Density of LuNbSiGeO8 (I-4m2) as a function of pressure

For LuNbSiGeO8 (I-4m2), which pressure gives a density of 6.17 g/cm³? Within 0.01 g/cm³ is close enough. Calculations with PBE in the unnamed code will tell. We can only run the calculations at 0, 2, 4 and 8 GPa.

The first run is at 0 GPa. It gives 5.93 g/cm³.

The result so far is too low. Physics gives a guide here: pressure raises the density. Following it, we choose 2 GPa and obtain 5.99 g/cm³.

On a straight line through the last two results, the target lies at about 8.0 GPa. At 8 GPa, the nearest available setting, we get 6.17 g/cm³.

The result falls within the tolerance. No further runs are needed.